Calculations with PBE in the unnamed plane-wave code were used to find the strain along [110] under uniaxial stress that brings the uniaxial stress of Ti2HgC2 (P4mm) to 3.480 GPa within 0.300 GPa. Calculations are available only at -1.5, -0.75, +0.75 and +1.5 %.

The initial calculation at +0.75 % yields 1.649 GPa. It is known that more stretching needs more tensile stress. As the value so far is too low, the next run used +1.5 % and yielded 3.300 GPa. This is within the tolerance, and the search ends after two runs.